We want to know at which strain along [100] under uniaxial stress the density of ScGaN2 (P4/mmm) reaches 5.644 g/cm³, within 0.004 g/cm³. We answer this with r2SCAN calculations in VASP 6.6.1. Runs are available at -2.4, -1.6, -0.8 and 0 % and at no other settings.

At 0 %, the starting point, the calculation yields 5.590 g/cm³.

The value obtained so far is too low. Since stretching a crystal usually lowers its density, the next run uses -0.8 %, which gives 5.616 g/cm³.

A straight line through the last two runs reaches the target at about -1.66 %. The nearest available setting is -1.6 %, which gives 5.643 g/cm³.

The result is close enough to the target of 5.644 g/cm³, and no further runs are needed.

For reference, the runs are listed below in the order in which they were made.

```
strain (%)  density (g/cm³)
0                     5.590
-0.8                  5.616
-1.6                  5.643
```